Finding the pressure at which CuBiO2 (P3m1) reaches a given volume per atom

At what pressure does the volume per atom of CuBiO2 (P3m1) reach 15.63 Å³, to within 0.10 Å³? We answer this with calculations using PBE in Quantum ESPRESSO. Runs are available only at 0, 4, 8 and 16 GPa, and no intermediate settings may be used.

We begin at 0 GPa and obtain 16.65 Å³.

So far the value is too high. Since pressure lowers the volume per atom, the next setting should lie on the side that corrects this, and we therefore try 8 GPa, which gives 15.28 Å³.

With the target bracketed by the runs at 0 GPa and 8 GPa, we take 4 GPa as the next setting and find 15.90 Å³.

Both neighbouring settings, 4 GPa and 8 GPa, miss the target of 15.63 Å³, one from each side, and neither comes within the tolerance. We therefore take the closer, 4 GPa, with 15.90 Å³. A linear estimate between the two results suggests that the target would be met at about 5.7 GPa, a setting not among those available.

The following table brings the runs together in the order in which they were made, so the steps of the exercise can be followed at a glance.

```
pressure (GPa),volume per atom (Å³)
0,16.65
8,15.28
4,15.90
```